I want to find the share of S replaced by Te at which Cu2HgGeS4 (I-42m) has a refractive index at 193 nm of 1.90, within 0.04. For this I use PBEsol in GPAW. I can only run the calculation at 0, 25, 50, 75 and 100 %, so I will restrict the search to these settings.

At 75 % I obtain 1.49. The result lies below the target, and a second run is needed to find the direction. At 50 % it comes out at 1.69. If the value changed linearly, the target would be reached at about 24 %. The closest available setting is 25 %. It gives 1.91. This is close enough to the target of 1.90, and the search ends after three runs.